The question addressed here is what pressure gives GeO2 (P3_221) a minimum optical phonon frequency of 131 cm⁻¹, to within 1 cm⁻¹. Each step is a calculation with PBEsol, carried out in VASP 6.6.1. The available settings are limited to 0, 1.5, 3 and 4.5 GPa.

A first calculation at 0 GPa returns 120 cm⁻¹. An undershoot at the very first run, which used the outermost setting, leaves a single direction open. Moving one step in that direction, to 3 GPa, gives 126 cm⁻¹.

A straight line through the last two runs reaches the target at about 5.5 GPa. The nearest available setting is 4.5 GPa, which gives 131 cm⁻¹. The result falls within the tolerance, which completes the search.